The search covers 8 crystals of space group I4/mmm, with the goal of a c-axis phonon-limited resistivity at 300 K of 7 μΩ cm within 1 μΩ cm. One candidate at a time is calculated with r2SCAN, run in the unnamed plane-wave code. Earlier calculations provide the Drude plasma energy for every candidate. These values are collected in the following table.

```
candidate  Drude plasma energy (eV)
PtRh3                         8.917
TiAl3                         4.382
Al3Cu                        10.593
ZrH2                          3.709
SrPd2Ge2                      5.434
Cu3Pd                         7.260
LaRh2Ge2                      4.059
InNi3                         4.300
```

The search is guided by a trend seen in earlier results for crystals of space group I4/mmm, where a higher Drude plasma energy mostly comes with a lower c-axis phonon-limited resistivity at 300 K.

1. We begin with Al3Cu, for which the calculation gives 5 μΩ cm.
2. Since the last result is too low, PtRh3 is chosen next for its lower Drude plasma energy of 8.917 eV. The calculation gives 7 μΩ cm.

This crystal is therefore the one that was looked for, and the search ends here.